At which pressure does the mean nearest-neighbour distance of Al2CoNi (P4/mmm) come to 2.414 Å, within 0.003 Å? This question is answered here with LDA calculations in the unnamed code. Only the settings 0, 4, 8, 12 and 16 GPa were available for the runs.

Starting at 0 GPa, the calculation returns 2.432 Å.

It is known that pressure usually brings the atoms closer together. As the current value was too high, this pointed towards 4 GPa, and that run returned 2.416 Å.

That is within the tolerance, so this run concluded the search.